Which strain along [1-100] under uniaxial stress puts the volume per atom of W4Te3Se5 (P3m1) at 21.406 Å³, within 0.010 Å³? Calculations with PET-OMat-S+D3(BJ) in UPET 0.3.1 settle it. Runs are only available at -2.25, -1.5, -0.75 and 0 %.

Starting at 0 %: 21.577 Å³.
So far the result is too high. Because stretching a crystal usually gives it more volume, the setting moves to −1.5 %, which gives 21.401 Å³.
Close enough to 21.406 Å³, so that ends the search after two runs.
Interpolated, the exact value 21.406 Å³ falls at about −1.457 %.